## Finding the strain along [010] under uniaxial stress that gives MgSiN2 (Pna2_1) a target mean nearest-neighbour distance

The task is to find the strain along [010] under uniaxial stress at which MgSiN2 (Pna2_1) has a mean nearest-neighbour distance of 1.8282 Å, to within 0.0004 Å. The calculations use PBE+D3(BJ) in VASP 6.6.1. Our choice is restricted to -1.2, 0, +1.2 and +2.4 %, because these are the only settings at which a run can be done.

The first run, at 0 %, gives 1.8233 Å. The current value is too low, and since stretching a crystal usually moves its atoms apart, we choose +1.2 % for the next run. It yields 1.8259 Å. Drawing a straight line through the last two points, we expect the target at about +2.3 %. At +2.4 %, the nearest setting we can use, the result is 1.8285 Å. Since this lies within the tolerance, we stop here.